Our task is to find a crystal. It should have a maximum zone-centre phonon frequency without LO shift of 676 cm⁻¹, within 20 cm⁻¹. The candidates are 10 crystals of space group R3m, and we calculate them one by one with PET-OMAD-S in UPET 0.3.1.

Each candidate has a known mean atomic mass. The following table lists them.

```
candidate    mean atomic mass (u)
AlInSbN                      69.4
YAlN2                        36.0
Ti2Mo2CN3                    42.7
Zn3Cd3HgSe7                  91.9
AlInBiAs                    106.4
MoSiC2                       37.0
AlTlPN                       69.1
Ge3Pb                       106.3
Li2Cu                        25.8
In2B3As4N                    57.6
```

The mean atomic mass is a good guide here. For crystals of space group R3m, earlier results show that a higher mean atomic mass mostly means a lower maximum zone-centre phonon frequency without LO shift. We choose candidates with this in mind.

The first candidate is Zn3Cd3HgSe7. Its maximum zone-centre phonon frequency without LO shift comes out as 228 cm⁻¹.

The result is below what we want. We turn to Ti2Mo2CN3, which has a lower mean atomic mass of 42.7 u. Its calculation gives 687 cm⁻¹.

This is the crystal we were looking for. The search stops here.